The biaxial strain in the (001) plane required for a chosen mean nearest-neighbour distance in ThSn3 (Cu3Au type)

For ThSn3 (Cu3Au type), which biaxial strain in the (001) plane brings the mean nearest-neighbour distance to 3.229 Å, within 0.005 Å? Each trial is a PET-MAD-S 1.6 calculation in UPET. The available settings are -3, -2, -1 and 0 %. There are no runs at any other setting.

The first calculation, at 0 %, yields 3.329 Å. We know that stretching a crystal usually moves its atoms apart. With the current value too high, that points to -1 %, and the run there gives 3.296 Å. Draw a straight line through the last two points: it hits the target near -3.0 %. We take -3 %, the closest setting, and get 3.230 Å. Inside the tolerance. The search finishes after three runs.